Which of 9 crystals of space group P-4m2 has a maximum zone-centre phonon frequency without LO shift of 605.43 cm⁻¹, within 20.00 cm⁻¹? We calculate the maximum zone-centre phonon frequency without LO shift for one candidate at a time with PBEsol in Quantum ESPRESSO 7.5.

The bulk modulus of every candidate is already known from earlier calculations. The table below collects these values.

```
candidate  bulk modulus (GPa)
ScGa5N6                 179.6
MgZnS2                   68.0
GaAlP2                   86.3
InB3P4                  130.2
Zn2TeSe                  57.3
B2AsN                   206.1
ScGaN2                  161.5
YInN2                   123.1
HgCdSe2                  51.8
```

The choice is guided by earlier results for crystals of space group P-4m2: those whose bulk modulus is higher mostly have a maximum zone-centre phonon frequency without LO shift that is higher.

The first candidate is MgZnS2, with a maximum zone-centre phonon frequency without LO shift of 349.66 cm⁻¹.

With the result below the target, we try InB3P4, whose bulk modulus of 130.2 GPa is higher. Its result is 729.45 cm⁻¹.

A straight line through the last two results puts the target at a bulk modulus of about 109.9 GPa. Of the remaining candidates, YInN2 (123.1 GPa) comes closest, and it gives 559.13 cm⁻¹.

No untried candidate has a bulk modulus between 123.1 GPa and 130.2 GPa, which is where the results so far and the search rule place the wanted crystal. The search therefore ends here without a hit, with YInN2 closest at 559.13 cm⁻¹.